# Which of the crystals that contain phosphorus has the wanted band gap

Here are 8 crystals that contain phosphorus. We want one whose band gap comes to 1.74 eV, within 0.04 eV. Candidates are calculated one after another with PBE0 in VASP. The atomic positions and cells come from an earlier relaxation with r2SCAN.

We already know the mean atomic mass of all candidates. Here it is:

| candidate | mean atomic mass (u) |
|---|---|
| In5SbP4 (I-4m2) | 82.0 |
| Sc2BeP2S (P-6m2) | 32.2 |
| Al5Ga3In4As6P6 (P1) | 59.9 |
| In3BiP2 (I-4m2) | 102.6 |
| AlGa2In2As3P2 (Cm) | 68.3 |
| Al3GaP4 (Cm) | 34.3 |
| In4AsP3 (I-42m) | 78.4 |
| Al3P2N (Pm) | 26.2 |

In earlier results for crystals that contain phosphorus, those with a higher mean atomic mass mostly had a smaller band gap. This rule shapes which candidate comes next.

We start with AlGa2In2As3P2. The calculation gives 2.09 eV.

This is above the target. A candidate with a higher mean atomic mass should help, and In5SbP4 has one, at 82.0 u. Its result is 1.30 eV.

Drawing a straight line through the last two results suggests a mean atomic mass of about 74.4 u. Next is In4AsP3, which comes nearest with 78.4 u. It returns 1.75 eV.

That result is close enough to the target of 1.74 eV. The search ends with this crystal.